Target: a strain normal to the plane of 0.81 % (tolerance 0.08 %) for SiGe (zinc blende), to be reached by adjusting the biaxial strain in the (001) plane. Method Tersoff, code LAMMPS. No settings other than -1, -0.5, +0.5 and +1 % can be run.

The first run, at −0.5 %, gives 0.41 %. The search moves to −1 %, because the value is too low and a crystal that is stretched in a plane usually gets thinner across it. At −1 % the result is 0.82 %. This matches the target within tolerance. Two runs in total.